Goal: a mean nearest-neighbour distance of 2.27 Å, within 0.03 Å, among 10 crystals of three elements. One candidate per run, calculated with PBE in VASP 6.6.1.

The mean atomic mass is available for all candidates beforehand:

| candidate | mean atomic mass (u) |
|---|---|
| InBiO2 (P4mm) | 89 |
| TaNbN2 (Amm2) | 75 |
| NaBO2 (Amm2) | 16 |
| Hf2SiC (Pmmn) | 99 |
| GaAl3N4 (P-43m) | 26 |
| KNa3F4 (Pm-3m) | 23 |
| NiAg2Sn (P4/nmm) | 98 |
| Zr2Hf3N5 (R-3m) | 79 |
| ZrHfSe4 (Pmmn) | 98 |
| NbVC2 (P4/mmm) | 42 |

For crystals of three elements, the mean nearest-neighbour distance is mostly larger where the mean atomic mass is higher, according to earlier results. The next candidate is chosen on this basis.

1. The first candidate is ZrHfSe4, with a mean nearest-neighbour distance of 2.68 Å.
2. The result lies above the target, so the search moves to a lower mean atomic mass. NbVC2, at 42 u, gives 2.17 Å.
3. Since the value is too low, the next candidate is Zr2Hf3N5, whose mean atomic mass is higher (79 u). Result: 2.26 Å.

The crystal therefore meets the target 2.27 Å, which completes the search.